Lattice parameter c of TiSi2 (Fddd) as a function of share of Ti replaced by Hf

The share of Ti replaced by Hf at which the lattice parameter c of TiSi2 (Fddd) comes to 8.662 Å, within 0.020 Å, is sought. Calculations were performed with PBE in Quantum ESPRESSO 7.5. No settings other than 0, 25, 50, 75 and 100 % were considered in the calculations.

The search is started at 75 %, where 8.841 Å is obtained. As the value is too high and a single run gives no direction, a further run at 25 % is required. It gives 8.663 Å. The deviation from the target is within the tolerance. The search was therefore closed.